The question: at which biaxial strain in the (100) plane does the volume per atom of Pt4SiGe3 (Pm) reach 15.93 Å³, within 0.02 Å³? We answer it with PET-OMAD-S calculations in UPET. The available settings are 0, +1, +2 and +3 %. No other values can be run.

First run: 0 %. Result: 15.82 Å³. The current result is too low. We know that stretching a crystal usually gives it more volume. So we move to +2 %. The result there is 16.05 Å³. Draw a straight line through the last two points. It hits the target near +1.0 %. The next run is at +1 % and gives 15.93 Å³. That is close enough to 15.93 Å³. We stop here.